For HfNiSn (half-Heusler), the lattice parameter a depends on share of Hf replaced by Zr. Which value gives 6.043 Å, within 0.001 Å? PET-OMAD-S calculations in UPET 0.3.1 decide. For this search, the available settings are 0, 25, 50, 75 and 100 %. Values in between cannot be calculated.

At 100 %, the first run gives 6.068 Å.
At the end of the range, the first run gave a value that is too high. That leaves settings on one side only. Next is 75 %, which gives 6.062 Å.
Closer, but not there. A run further on, at 25 %, gives 6.049 Å.
Draw a straight line through the last two results. It hits the target at about 2 %. We run the nearest setting, 0 %, and get 6.043 Å.
The result matches 6.043 Å within the tolerance. We stop here.